Target: a transverse strain of −0.205 % for SiC (wurtzite), to within 0.020 %, by varying the strain along [0001] under uniaxial stress. Calculations were done with PBEsol in VASP 6.6.1. We can carry out calculations at -2.4, -1.2, +1.2 and +2.4 %, and at no other settings.

A first calculation at −1.2 % yields 0.117 %. At this stage the value is too high. Given that a crystal that is stretched in one direction usually shrinks across it, the next setting is +1.2 %, at −0.103 %. A straight line through the last two runs reaches the target at about +2.3 %. The nearest available setting is +2.4 %, which gives −0.193 %. That is within the tolerance of the target, so the search stops here.

All runs are collected in the following table, in the order in which they were performed.

```
strain (%)  transverse strain (%)
−1.2                        0.117
1.2                        −0.103
2.4                        −0.193
```